Sought: one of 11 crystals of space group P4/mmm that contain arsenic with a density of 5.9 g/cm³, within 0.2 g/cm³. Candidates are calculated one at a time with MACE-MPA-0 in MACE.

The mean atomic mass of each candidate is already known:

| candidate | mean atomic mass (u) |
|---|---|
| CsMg4As2P | 51.4 |
| ZrZn4Sb2As2 | 82.9 |
| NaMg4As2P | 37.6 |
| TiNbAsC | 56.9 |
| Ca6As2TeC | 53.0 |
| Li5TiAs2N | 27.4 |
| ScPb2AsO6 | 63.0 |
| MgZr2As3Cl | 66.7 |
| YVAs2 | 72.4 |
| InAs | 94.9 |
| BaPd2AsP | 91.2 |

For crystals of space group P4/mmm that contain arsenic, earlier results link a higher mean atomic mass to a higher density in most cases. The choice follows this rule. InAs is calculated first and gives 6.4 g/cm³. This is too high, so the next candidate has a lower mean atomic mass: BaPd2AsP, with 91.2 u. It gives 6.9 g/cm³. Contrary to the rule of thumb, the result for BaPd2AsP moved away from the target, which shows that mean atomic mass is not all that counts. Being too high, the result led to the choice of ZrZn4Sb2As2, a crystal with a lower mean atomic mass of 82.9 u, which yielded 6.0 g/cm³. This is within the tolerance, and the search stops at this crystal after three runs.